### Finding the share of Ga replaced by In that gives AlGa3Sb4 (Cm) a wanted mean nearest-neighbour distance

Here we search for the share of Ga replaced by In that gives AlGa3Sb4 (Cm) a mean nearest-neighbour distance of 2.7807 Å, within 0.0050 Å, using PBE in the unnamed plane-wave code. Only the settings 0, 33.3, 66.7 and 100 % are available for runs.

The first run, at 66.7 %, gives 2.7372 Å. We are too low, and a single run says nothing about the direction. So we also run at 0 %, which gives 2.6905 Å. That step went the wrong way, so we try 100 %, on the other side. It gives 2.7826 Å. That is close enough to the target of 2.7807 Å, and we are done after three runs. An interpolation between the runs puts exactly 2.7807 Å at about 98.6 %.